This page tracks a search among 14 crystals of space group P4/mmm. The goal is a Debye temperature of 390.8 K, give or take 10.0 K. Candidates are calculated one by one with PET-OMAD-S in UPET. Earlier calculations give the mean nearest-neighbour distance of each candidate. The table below lists them.

```
candidate   mean nearest-neighbour distance (Å)
TiMoN2                                   2.1227
Cs2GaTlCl6                               2.7869
ZrAl                                     2.9757
TaCo2Ir                                  2.6077
LiCu                                     2.5167
NiIrSi4                                  2.3657
GeSnTe2                                  3.0474
LuYAl6                                   2.9562
BiSe3                                    2.7209
Na2HF                                    2.3452
GeSnS2                                   2.7750
GeSnSe2                                  2.8797
TaNbW2                                   2.7794
Al2Mo                                    2.6430
```

For crystals of space group P4/mmm, earlier results link mean nearest-neighbour distance and Debye temperature. As the mean nearest-neighbour distance rises, the Debye temperature usually falls. The choice follows that link.

The search begins with LuYAl6, which gives 426.9 K. This is too high. So we pick a crystal with a larger mean nearest-neighbour distance: GeSnTe2, at 3.0474 Å. It gives 214.8 K. From a linear estimate, the target sits at a mean nearest-neighbour distance of about 2.9717 Å. ZrAl (2.9757 Å) is the closest candidate left. We get 397.6 K. The result is close enough to the target. So this crystal is the one we wanted.